Calculations with PET-OMat-S in UPET are used to find the biaxial strain in the (11-20) plane at which the strain normal to the plane of Al3P2N (P3m1) comes to −0.663 %, to within 0.100 %. Calculations are available only at -1.6, -0.8, +0.8 and +1.6 %.

Initially, a run is made at −1.6 %. It returns 1.292 %.

The value obtained so far is too high. Since a crystal that is stretched in a plane usually gets thinner across it, the next setting is −0.8 %, which gives 0.653 %.

A straight line through the two most recent results suggests the target near +0.85 %. The closest available setting is at +0.8 %, and there the value is −0.614 %.

The value is thus close enough to the target of −0.663 %, and the search concludes.

For reference, all runs are collected in the table below in chronological order.

| strain (%) | normal strain (%) |
|---|---|
| −1.6 | 1.292 |
| −0.8 | 0.653 |
| 0.8 | −0.614 |